# Progress on adjusting strain along [001] under uniaxial stress to bring the density of AlGa2InP4 (Pm) to a target value

We want to find the strain along [001] under uniaxial stress at which the density of AlGa2InP4 (Pm) comes to 3.84 g/cm³, to within 0.01 g/cm³, using PBE calculations in VASP 6.6.1. Only the settings -2, -1, 0, +1 and +2 % are available for runs.

The search begins at 0 %, with a result of 3.80 g/cm³. Our current value was too low. Physics helps here: stretching a crystal usually lowers its density. That fixes the side of the next setting, -1 %, and the run there gave 3.82 g/cm³. From a linear estimate through the last two points, the target lies near -2.0 %. We ran the closest available setting, -2 %, and obtained 3.84 g/cm³. That result falls inside the tolerance, and the search ends after three runs.

The table below lists all runs described above, in the order in which they were made.

| strain (%) | density (g/cm³) |
|---|---|
| 0 | 3.80 |
| -1 | 3.82 |
| -2 | 3.84 |